**Setting the biaxial strain in the (0001) plane to get the target volume per atom for AlInSbP (R3m)**

The question was what biaxial strain in the (0001) plane brings the volume per atom of AlInSbP (R3m) to 27.983 Å³, give or take 0.090 Å³. I searched for the answer with PBEsol in VASP. The settings available to me are -2.4, -1.2, 0, +1.2 and +2.4 %, and nothing in between.

I started at 0 % and got 27.008 Å³. The last result was too low, and since stretching a crystal usually gives it more volume, +2.4 % was the sensible next setting. That run gave 27.942 Å³. This is close enough to 27.983 Å³, and the search ended with that run.